To find the biaxial strain in the (001) plane at which CdZnS2 (Pm) attains a density of 4.39 g/cm³, within 0.01 g/cm³, we performed a series of PET-OMat-S calculations with UPET. Since runs are possible only at -0.75, 0, +0.75 and +1.5 %, the answer is restricted to these values.

The first calculation, at 0 %, gives 4.35 g/cm³. It is known that stretching a crystal usually lowers its density. As the current result was too low, this pointed to -0.75 % as the next setting, and the run there gave 4.39 g/cm³. This value lies within the tolerance, so the search was complete after two runs.